### Finding a crystal with a chosen formation energy among crystals of space group I4/mmm

Using VASP with PBEsol, I determine which of 12 crystals of space group I4/mmm has a formation energy of −0.6997 eV/atom, to within 0.0300 eV/atom, by calculating one candidate after another. The table lists the known mean atomic mass of each candidate.

| candidate | mean atomic mass (u) |
|---|---|
| Sr3SeO2 | 62.30 |
| Nb2S5 | 49.44 |
| BaMnSbP | 86.25 |
| LaCu2Si2 | 64.43 |
| TiZn2 | 59.54 |
| Nb3Au4 | 152.37 |
| Sn2Pb2TeSe3 | 127.04 |
| HfCu2 | 101.86 |
| SrMnPbBi | 139.68 |
| Ge2SnO3 | 51.99 |
| Sn3Te2S | 107.23 |
| VPt8 | 179.06 |

Guide for the search: among crystals of space group I4/mmm, earlier results show that a higher mean atomic mass mostly comes with a higher formation energy.

The first candidate is Nb3Au4, which gives −0.1293 eV/atom. Too high. The next candidate has a lower mean atomic mass: HfCu2 (101.86 u). The result is −0.1339 eV/atom. The value is above the target. I move to Sr3SeO2, whose mean atomic mass is lower (62.30 u), and obtain −2.3051 eV/atom. I estimate with a straight line through the last two results that the target lies at a mean atomic mass of about 91.55 u. The nearest remaining candidate, BaMnSbP (86.25 u), gives −0.6875 eV/atom. The result is close enough to −0.6997 eV/atom, so this crystal is my answer.